The target is a band gap of 0.722 eV (within 0.050 eV) for MgBe2As2 (P-3m1). Calculations with LDA in GPAW locate the required thickness of a film with (11-20) faces. Prior to these calculations, the geometries were relaxed using r2SCAN. Within this study, simulations are restricted to 3.8, 7.5, 11.3 and 15.1 Å.

We start at 3.8 Å and obtain 1.910 eV. Here the first setting, taken from one end of the range, gave too high a result. Consequently, the search moves to 7.5 Å, which gives 1.117 eV. The last step went the right way but not far enough, so 11.3 Å is next. It gives 0.881 eV. Since the previous step did not go far enough, 15.1 Å is tried and returns 0.756 eV. Agreement with the target of 0.722 eV is within the tolerance, which concludes the search after four runs.